**Tuning the c-axis lattice thermal conductivity at 300 K of ScAlN2 (R3m) through the strain along [0001] under uniaxial stress**

The goal is to find the strain along [0001] under uniaxial stress at which the c-axis lattice thermal conductivity at 300 K of ScAlN2 (R3m) comes to 47.50 W/(m K), give or take 0.02 W/(m K). The tool for this is PBEsol, run in VASP 6.6.1. The calculations could be run only at 0, +1, +2 and +3 %.

We start at 0 %. The result is 47.55 W/(m K). The first result, from an end of the range, was too high. All remaining settings lie on one side of it. The next choice is +1 %. That run returns 47.49 W/(m K). The value falls within the tolerance. With two runs, the search is complete.